## Matching a specified maximum atomic spin moment among crystals that contain sodium

The question is which of 8 crystals that contain sodium has a maximum atomic spin moment equal to 0.734 μB to within 0.100 μB. Candidates are calculated one after another with PBE, using SIESTA 5.4.2. The crystal structures were relaxed beforehand with PBEsol.

Values of density of states near the Fermi level for all candidates are available from earlier calculations and are given in the table.

| candidate | structure | DOS within 0.2 eV of the Fermi level (states/eV per atom) |
|---|---|---|
| NaMnH4 | Cmmm | 0.2 |
| Na5NiSO2 | P4/mmm | 0.6 |
| NaRu3Si2 | P6/mmm | 1.0 |
| Cs2NaMnF6 | Fm-3m | 0.5 |
| Na2MnNiO4 | I-4m2 | 0.3 |
| Na2NiGeO4 | P-3m1 | 0.5 |
| NaScMn4As4 | C2/m | 0.6 |
| NaLaTaFeO6 | F-43m | 0.2 |

For crystals that contain sodium, earlier results indicate that density of states near the Fermi level and maximum atomic spin moment mostly move in opposite directions: a higher density of states near the Fermi level goes with a smaller maximum atomic spin moment. This relation is used to select candidates.

The first candidate is NaMnH4. Its maximum atomic spin moment is 2.853 μB.

The value is too high. Na5NiSO2, with its higher density of states near the Fermi level of 0.6 states/eV per atom, is calculated next and yields 0.757 μB.

This crystal meets the criterion, which concludes the search.